Among 11 films that contain molybdenum, we looked for a crystal with a surface energy of 3.146 J/m², within 0.070 J/m². Each candidate was calculated separately with PBEsol in Quantum ESPRESSO 7.5.

Before the search began, we collected the mean nearest-neighbour distance of each candidate from earlier calculations, as shown in the table.

| candidate | crystal structure | film | mean nearest-neighbour distance (Å) |
|---|---|---|---|
| Li2VMoO4(010) | C2/m | 4.1 Å | 1.9377 |
| Ta2W2Mo3(110) | C2/m | 8.7 Å | 2.6303 |
| TaMoCN(11-20) | P3m1 | 5.8 Å | 2.0602 |
| MoB(110) | I4_1/amd | 5.5 Å | 2.0376 |
| HfMoO5(100) | Pmn2_1 | 5.7 Å | 1.8260 |
| WMoN2(100) | Imm2 | 7.1 Å | 2.1079 |
| W3Mo2(110) | C2/m | 4.2 Å | 2.4687 |
| TiMoN(110) | I4_1md | 4.4 Å | 1.9493 |
| TiMoC(11-20) | P3m1 | 7.5 Å | 2.0436 |
| NbMoN2(11-20) | P-6m2 | 4.4 Å | 2.0159 |
| AlMoB(001) | Cmcm | 6.2 Å | 2.1504 |

We used a trend seen in earlier results for films that contain molybdenum: a larger mean nearest-neighbour distance mostly went with a higher surface energy.

We started with TiMoC(11-20), which gave 3.300 J/m².

That was too high, so a crystal with a smaller mean nearest-neighbour distance came next: NbMoN2(11-20), whose mean nearest-neighbour distance was 2.0159 Å. It gave 2.181 J/m².

The value fell short of the target, so the search turned to a crystal with a larger mean nearest-neighbour distance, MoB(110) at 2.0376 Å. The result was 3.170 J/m².

This was the crystal in question, found after three runs.